Our target is a work function of 6.064 eV for TaMoS4 (single layer), within 0.008 eV. We vary the biaxial strain in its plane and calculate each setting with PBE in Quantum ESPRESSO 7.5. At present the workflow accepts just the settings 0, +1.5, +3 and +4.5 %.

Our first run uses 0 % and returns 5.955 eV.

At the outermost setting the first run gives a value that is too low. The remaining candidates all lie on one side, and the next run, with +1.5 %, gives 6.000 eV.

By a linear estimate, the target lies at about +3.6 %. The run at +3 %, the nearest available setting, gives 6.041 eV.

A straight line through the last two runs reaches the target at about +3.8 %. The nearest available setting is +4.5 %, and it gives 6.079 eV.

The search ends without a match. Settings +3 % and +4.5 % are neighbours and enclose 6.064 eV, yet both miss the tolerance. Of the two, +4.5 % gives the closer value, 6.079 eV, and a linear estimate places the target near +3.9 %.